## Screening crystals that contain gallium by band gap

Which of 10 crystals that contain gallium has a band gap of 2.56 eV, within 0.10 eV? To answer this, we calculated the band gap of the candidates one at a time, with r2SCAN+rVV10 in VASP. The geometries entering these calculations come from an earlier relaxation with r2SCAN. The mean atomic mass of every candidate is already known and is listed in the table below.

| candidate | structure | mean atomic mass (u) |
|---|---|---|
| AlGaAsN | P1 | 46.41 |
| AlGaIn2S6 | P1 | 51.87 |
| AlGaAsN | Pm | 46.41 |
| AlGa7N8 | P3m1 | 39.19 |
| Ga4Te3S3 | Immm | 75.79 |
| ScAlGa2N4 | Pm | 33.43 |
| Ga4SbN3 | P3m1 | 55.33 |
| GaIn6SbAs6 | R3m | 95.00 |
| AlGaAg2O4 | P-3m1 | 47.06 |
| AlGaSbP | P3m1 | 62.36 |

For crystals that contain gallium, previous results indicate that the band gap tends to be smaller where the mean atomic mass is higher, and the choice of the next candidate followed this trend. A first calculation, for AlGaIn2S6, yielded a band gap of 1.96 eV. The result was too low. We therefore chose a candidate with a lower mean atomic mass, AlGaAsN (Pm) with 46.41 u, and obtained 0.00 eV. Against our expectation, AlGaAsN (Pm) took us further from the target, which shows that the mean atomic mass is not the only factor involved. The search went on nonetheless. Since the value lay below the target, the next candidate was ScAlGa2N4, which has a lower mean atomic mass of 33.43 u, and its calculation returned 3.17 eV. A straight line through the last two results puts the target at a mean atomic mass of about 35.93 u. Of the remaining candidates, AlGa7N8 comes nearest with 39.19 u, and it gave 2.60 eV. This is the crystal that was sought, so the search ended here after four runs.